Which strain along [010] under uniaxial stress brings the volume per atom of Ag2GeS3 (Cmc2_1) to 22.206 Å³? We accept anything within 0.008 Å³. To find out, we run r2SCAN in VASP 6.6.1. Nothing between the listed points is computed. The available settings are -3.6, -2.4, -1.2 and 0 %.

At 0 %, the first run gives 22.302 Å³.

Right now we are too high. From physics, stretching a crystal usually gives it more volume. So the next run should use −1.2 %. That run gives 22.259 Å³.

Use the last two points for a linear estimate. That gives about −2.7 %. The available setting nearest to it is −2.4 %, with 22.205 Å³.

That is close enough to the target. The search took three runs.